The target is a transverse speed of sound of 11.258 km/s for C (diamond), within 0.400 km/s, and the variable to adjust is the share of C replaced by Ge. Each run was a calculation with PET-OMAD-S in UPET 0.3.1. In practice, runs were possible at the following settings and no others: 0, 25, 50, 87.5 and 100 %.

The search began with a run at 25 %, giving 6.462 km/s. Since this is too low and a single run gives no direction, a second run followed at 50 %, giving 4.896 km/s. The change was in the wrong direction, so the next setting was 0 %, on the other side. The result is 11.514 km/s. The result is within the tolerance of the target, so the search finished after three runs. Interpolation between the runs places exactly 11.258 km/s at about 1.3 %.